### A search over biaxial strain in the (001) plane for a target density of PtSn3Se8 (C2/m)

This section searches for the biaxial strain in the (001) plane that brings the density of PtSn3Se8 (C2/m) to 6.592 g/cm³, within 0.010 g/cm³. All runs use rev-vdW-DF2 in VASP 6.6.1. The calculations are possible at -1, -0.5, 0, +0.5 and +1 % and at no other setting.

The first run, at 0 %, gives 6.546 g/cm³. So far the result is too low. We know that stretching a crystal usually lowers its density. This points to -1 %, which yields 6.645 g/cm³. Drawing a straight line through the last two results, we place the target at about -0.46 %. At -0.5 %, the nearest setting we can use, the result is 6.596 g/cm³. This lies within the tolerance of the target, so the search ends after three runs.